Transverse strain of MgZnO2 (P4/mmm) as a function of strain along [110] under uniaxial stress

Calculations with PET-OMat-S in UPET locate the strain along [110] under uniaxial stress that brings the transverse strain of MgZnO2 (P4/mmm) to 0.88 %, within 0.10 %. Values exist only at -3, -1.5, +1.5 and +3 %, with no intermediate settings.

Initially, at -3 %, the value is 1.08 %.

With the current value too high, the search moves to +1.5 %, because a crystal that is stretched in one direction usually shrinks across it. This setting gives -0.46 %.

The runs at -3 % and +1.5 % enclose the target, and -1.5 %, lying between them, gives 0.51 %.

The target of 0.88 % falls between the results of the neighbouring settings -3 % and -1.5 %, and the search ends without a setting that meets it. Linear interpolation suggests about -2.5 %. Of the two, -3 % is closer, with 1.08 %.